The biaxial strain in the (010) plane at which the density of FeCoB2 (P2_1/m) comes to 7.491 g/cm³, within 0.010 g/cm³, is sought. Calculations were performed with PBEsol in VASP 6.6.1. No settings other than -1.2, 0, +1.2 and +2.4 % were considered in the calculations.

The search is started at 0 %, where 7.415 g/cm³ is obtained. The next run used −1.2 %, which gave 7.498 g/cm³. This setting was chosen on the side indicated by physics, since stretching a crystal usually lowers its density and the preceding value was too low. This value lies within the tolerance, so the search was concluded after two runs.